The question in this part is which of 10 crystals of space group R-3m has a maximum zone-centre phonon frequency without LO shift of 137.04 cm⁻¹, within 20.00 cm⁻¹, where the maximum zone-centre phonon frequency without LO shift is calculated for one candidate at a time with SevenNet-l3i5 in SevenNet. The volume per atom of each candidate is already known from earlier calculations and is listed in the table below.

| candidate | volume per atom (Å³) |
|---|---|
| Ni3Au | 13.161 |
| Al4C3 | 11.656 |
| Li2Pd3TeO8 | 12.531 |
| SrHfP2 | 22.945 |
| Sb | 32.085 |
| BaPd4O8 | 16.178 |
| Fe6SiSn | 12.454 |
| TlCu3O2 | 16.476 |
| Al2Cu3Ag3 | 14.973 |
| ZrHf3N4 | 11.831 |

For crystals of space group R-3m, earlier results indicate that a larger volume per atom usually goes together with a lower maximum zone-centre phonon frequency without LO shift. This helped in deciding which candidate to try.

1. The first candidate is Li2Pd3TeO8, whose maximum zone-centre phonon frequency without LO shift comes out as 618.85 cm⁻¹.
2. This is too high, so the next candidate should have a larger volume per atom: Sb, with a volume per atom of 32.085 Å³, which gives 150.10 cm⁻¹.

Since this result lies within the tolerance, this crystal is the one being looked for, and the search was complete after two runs.